### Mean nearest-neighbour distance of Si3Ge3N8 (P-6) as a function of biaxial strain in the (11-20) plane

We want to know the biaxial strain in the (11-20) plane at which Si3Ge3N8 (P-6) has a mean nearest-neighbour distance of 1.791 Å, to within 0.001 Å. The runs below were done with PBE in GPAW. Calculations are available only at the following settings: 0, +0.8, +1.6 and +2.4 %.

At 0 %, the first run gives 1.781 Å.

At this point the result is too low. It is known that stretching a crystal usually moves its atoms apart. The search therefore continues with +1.6 %, and the value becomes 1.791 Å. With this result the target of 1.791 Å is met, and the search ends.